### Screening crystals that contain lithium for a given longitudinal speed of sound

The longitudinal speed of sound of 12 crystals that contain lithium is calculated one candidate after another with PET-OMat-S in UPET, until one is within 0.200 km/s of 3.662 km/s. Values of the mean nearest-neighbour distance from earlier calculations are available for the candidates and are summarised below.

| candidate | structure | mean nearest-neighbour distance (Å) |
|---|---|---|
| Li2IrO3 | C2/m | 1.883 |
| Li2TaAsO6 | R3 | 1.898 |
| Li3In | Fm-3m | 2.873 |
| Li2BeSnS4 | I-4 | 2.246 |
| Li2ZrTi | Imma | 2.917 |
| NaLi7Se4 | P-43m | 2.623 |
| Cs2KLiCl4 | P4mm | 2.881 |
| Li2NiCuO4 | I-4m2 | 1.959 |
| LiScS2 | R-3m | 2.605 |
| Li3NbS4 | P-43m | 2.384 |
| Li2S | P6_3/mmc | 2.299 |
| Li2In5Ag | I4/mmm | 3.132 |

Among crystals that contain lithium, a larger mean nearest-neighbour distance has mostly gone together with a lower longitudinal speed of sound in earlier results, and the choice was made accordingly. Starting with Li2BeSnS4, the calculated longitudinal speed of sound is 5.042 km/s. Because the result is too high, NaLi7Se4 is calculated next, as its mean nearest-neighbour distance of 2.623 Å is larger. It gives 4.650 km/s. The value exceeds the target. Next is Li3In, whose mean nearest-neighbour distance is larger, at 2.873 Å. The result is 3.749 km/s. With this result the search is complete: this crystal is the one required.